A Fermi velocity target and a screen of crystals of space group Imm2 that contain copper

Here the task is to pick, out of 10 crystals of space group Imm2 that contain copper, one whose Fermi velocity is 6.236 ×10⁵ m/s, within 0.300 ×10⁵ m/s. Each candidate is run separately with PBEsol in GPAW. From earlier calculations, the volume per atom of each candidate is already known:

```
candidate,volume per atom (Å³)
Cu3Pt,12.53
CoNiCu,10.76
CrCoCu,10.78
AlCuPt,13.45
InCuAg,16.43
CoNiCu2,10.94
CoCuAg,12.96
AlCuAg,14.19
AlNiCu,11.78
NiCuRu,11.83
```

The choice is guided by a trend seen in earlier results for crystals of space group Imm2 that contain copper: a larger volume per atom mostly goes with a higher Fermi velocity.

The first candidate is CoNiCu, and its Fermi velocity comes out as 2.375 ×10⁵ m/s. Since the result is below the target, I picked Cu3Pt, with a larger volume per atom of 12.53 Å³, and got 6.240 ×10⁵ m/s. This one is within tolerance: Cu3Pt at 6.240 ×10⁵ m/s. That makes two runs in all.